Calculations with PBE, run in GPAW, were set up to find the strain along [11-20] under uniaxial stress at which the band gap of SiGe (wurtzite) reached 0.16 eV, give or take 0.02 eV. Only a fixed set of settings was available for the simulations: -4.5, -3, -1.5 and 0 %.

The search began at 0 %, which gave 0.37 eV.

An extreme setting opened the search and produced a value above the target. The next step therefore went the only way left, to -3 %, where the result was 0.17 eV. That settled it. The result lay within the tolerance, and two runs had been enough.